Our aim is to tune the pressure until the change in volume per atom of Co7Pd6Pt (P4/mmm) equals -1.9 % within 0.2 %, with every step computed using EAM in LAMMPS. For this question we are restricted to runs at 4, 8, 12 and 16 GPa.

We begin at 12 GPa, where the calculation yields -5.4 %.

So far the value is below the target. To learn which way to go, we make a second run at 4 GPa, and it returns -2.0 %.

This lies within the tolerance of the target, so the search ends here.